**Effect of pressure on the minimum direct gap of GeSnO4 (Cmmm)**

This search finds the pressure that brings the minimum direct gap of GeSnO4 (Cmmm) to 1.27 eV, with a tolerance of 0.02 eV. All runs were done with PBEsol in GPAW. Only the settings 0, 2.5, 5 and 7.5 GPa can be used here, so any value in between has to be judged from these runs.

Run 1 is at 0 GPa and yields 0.97 eV.
We began at the edge of the range of settings, and the value fell short. The search can only continue on the remaining side, and the next candidate is 5 GPa, giving 1.22 eV.
The last step went the right way but not far enough. Going further, to 7.5 GPa, gives 1.34 eV.
The search ends without a match. Settings 5 GPa and 7.5 GPa are adjacent and bracket the target of 1.27 eV, yet both miss the tolerance. Of the two, 5 GPa comes closest with 1.22 eV. Interpolating linearly between them puts the target at roughly 6.0 GPa.